At which strain along [100] under uniaxial stress does the mean nearest-neighbour distance of Al3As2P (I-4m2) come to 2.434 Å, within 0.001 Å? Calculations with PET-OMat-S in UPET 0.3.1 answer the question. Runs exist only at the following settings: -2.25, -1.5, -0.75 and 0 %.

A first run at -1.5 % returns 2.430 Å. The value so far is too low. Since stretching a crystal usually moves its atoms apart, the search moves to -0.75 %, which gives 2.434 Å. That matches the target of 2.434 Å within the tolerance, and the search ends after two runs.